**Finding a crystal with a given maximum zone-centre phonon frequency without LO shift among crystals of three elements**

In this exercise, we search 14 crystals of three elements for one with a maximum zone-centre phonon frequency without LO shift of 146 cm⁻¹, to within 20 cm⁻¹. Each candidate is calculated separately with SevenNet-l3i5 in SevenNet.

Earlier calculations give the volume per atom of each candidate, listed in the table below.

```json
[
  {"candidate": "HfVF6", "structure": "Fm-3m", "volume per atom (Å³)": 17.5},
  {"candidate": "KTlCl2", "structure": "P-3m1", "volume per atom (Å³)": 34.0},
  {"candidate": "Pt7Si2Ge2", "structure": "P3m1", "volume per atom (Å³)": 16.6},
  {"candidate": "Cd2HgF6", "structure": "P-3m1", "volume per atom (Å³)": 14.2},
  {"candidate": "NbVC2", "structure": "P-6m2", "volume per atom (Å³)": 12.3},
  {"candidate": "KBiO3", "structure": "R-3c", "volume per atom (Å³)": 15.5},
  {"candidate": "Ni3PdSi4", "structure": "Pm", "volume per atom (Å³)": 12.9},
  {"candidate": "HfSi4C5", "structure": "I-4", "volume per atom (Å³)": 11.3},
  {"candidate": "ZrTa3Si8", "structure": "Amm2", "volume per atom (Å³)": 15.5},
  {"candidate": "Pd2SiGe", "structure": "Pmn2_1", "volume per atom (Å³)": 15.9},
  {"candidate": "Li2MnN2", "structure": "P-3m1", "volume per atom (Å³)": 8.5},
  {"candidate": "ZnCuAs", "structure": "half-Heusler", "volume per atom (Å³)": 17.2},
  {"candidate": "WMoN2", "structure": "Pmm2", "volume per atom (Å³)": 10.4},
  {"candidate": "Al3P3N8", "structure": "P-6", "volume per atom (Å³)": 10.9}
]
```

For crystals of three elements, a larger volume per atom mostly goes with a lower maximum zone-centre phonon frequency without LO shift, according to earlier results. This helps us decide which candidate to try.

Our first run is for Pd2SiGe, which gives 325 cm⁻¹. That is too high, so the next candidate should have a larger volume per atom: HfVF6, with 17.5 Å³. It gives 668 cm⁻¹. This goes against the rule of thumb: HfVF6 takes us further from the target. Clearly the volume per atom is not the only factor, and the search goes on. Since we are above the target, we move to a larger volume per atom and try KTlCl2, with a volume per atom of 34.0 Å³. This gives 146 cm⁻¹. That meets the target of 146 cm⁻¹ within the tolerance, so this is the crystal we wanted.